# Identifying one of the crystals of three elements with a specified maximum zone-centre phonon frequency without LO shift

Of 12 crystals of three elements, the one whose maximum zone-centre phonon frequency without LO shift equals 1166 cm⁻¹ to within 30 cm⁻¹ is to be identified. Calculations are done singly, with LDA using SIESTA 5.4.2.

The table below lists the mean nearest-neighbour distance of the candidates, taken from previous calculations.

```
candidate	structure	mean nearest-neighbour distance (Å)
TiNbMo2	Imm2	2.6816
GeTeSe	P3m1	2.6956
MgGeN2	P3m1	1.8758
Li4I3Cl	P3m1	2.5687
CdCN2	R-3m	1.5203
MgSn3O4	Pmm2	2.1051
AlBP2	R3m	2.0720
ZnSiN2	R3m	1.7698
NaTaSe3	R3c	2.5036
HgSO4	F-43m	1.5893
Al2SeS	R3m	2.3744
Al3InAs4	P-43m	2.4772
```

Earlier results for crystals of three elements show that those with a larger mean nearest-neighbour distance mostly have a lower maximum zone-centre phonon frequency without LO shift. This trend guides the choice of candidates here.

For CdCN2, the first candidate, the calculation gave 2073 cm⁻¹. The result exceeds the target. The next candidate is therefore Al2SeS, whose mean nearest-neighbour distance is larger at 2.3744 Å. Its result was 487 cm⁻¹. A linear estimate from the last two results placed the target at a mean nearest-neighbour distance of about 2.0087 Å. The nearest candidate left was AlBP2 (2.0720 Å), which gave 723 cm⁻¹. As the value is too low, the search moved to a smaller mean nearest-neighbour distance, choosing ZnSiN2 (1.7698 Å). The calculation gave 1019 cm⁻¹. The straight line through the two latest results met the target at a mean nearest-neighbour distance of about 1.6197 Å, and HgSO4, at 1.5893 Å, was the nearest candidate left. It gave 1147 cm⁻¹. The result matches the target of 1166 cm⁻¹, so this is the crystal that was looked for. The search took five runs.